This search varies the pressure for LaNi5 (P6/mmm). The target is a maximum atomic spin moment of 0.293 μB, give or take 0.004 μB. The calculations use PBEsol in GPAW 26.7.0. The runs are limited to 0, 4, 8 and 16 GPa.

At 0 GPa, the first run yields 0.336 μB.

The first run at an extreme setting gave a value that was too high. This leaves settings on one side only. We therefore try 8 GPa. The result is 0.296 μB. This falls within the tolerance of the target value, 0.293 μB. The search ends after two runs.